The aim is to find which of 11 crystals of space group Pm-3m that contain fluorine has a bulk modulus of 23.4 GPa, within 2.0 GPa. The bulk modulus is calculated with PET-OMAD-S in UPET, one candidate at a time. The table below lists the mean nearest-neighbour distance of each candidate, taken from earlier calculations.

```
candidate	mean nearest-neighbour distance (Å)
Ba3CdF8	2.4798
BaCd3F8	2.3904
KNa3F4	2.4404
K4HF3	2.6779
BaSr3F8	2.5224
Ba3SrF8	2.5704
RbK3F4	2.7002
Na4Br3F	2.8693
Na4H3F	2.3731
Rb4BrF3	3.0563
CsRb3F4	2.8563
```

For crystals of space group Pm-3m that contain fluorine, earlier results show a general trend: where the mean nearest-neighbour distance is larger, the bulk modulus is mostly lower. This trend guides the choice.

Starting with BaCd3F8, the search obtains a bulk modulus of 92.5 GPa.

This is too high, so the next candidate should have a larger mean nearest-neighbour distance: Rb4BrF3, with 3.0563 Å. It gives 22.7 GPa.

This crystal meets the target of 23.4 GPa within the tolerance, and the search ends after two runs.